## Searching films with (110) faces for a target electron affinity

This record follows a search through 8 films with (110) faces for an electron affinity of 3.13 eV, within 0.06 eV. Each candidate is calculated in turn with rev-vdW-DF2, using CP2K. The atomic positions and cell shapes were taken from a prior relaxation with PBEsol. We already have the band gap of every candidate from earlier calculations. These values are:

| candidate | crystal structure | film | band gap (eV) |
|---|---|---|---|
| InAlN2(110) | I-42d | 5.0 Å | 0.70 |
| GaCuSe2(110) | I-42d | 4.0 Å | 1.79 |
| MgSiN2(110) | I-42d | 8.1 Å | 2.45 |
| ScCuSe2(110) | I-42d | 4.0 Å | 1.72 |
| GeS2(110) | I-42d | 5.9 Å | 1.89 |
| In2O3(110) | C2/m | 12.7 Å | 0.92 |
| HfNiSi(110) | half-Heusler | 4.0 Å | 0.21 |
| HfSnS4(110) | Imma | 7.7 Å | 0.88 |

In earlier results for films with (110) faces, the electron affinity was mostly smaller when the band gap was larger. The next candidate is chosen with this in mind.

Starting with ScCuSe2(110), we obtain 3.89 eV. Since the result exceeds the target, the next choice is MgSiN2(110), whose band gap of 2.45 eV is larger. It yields 3.12 eV. The search therefore ends with this crystal.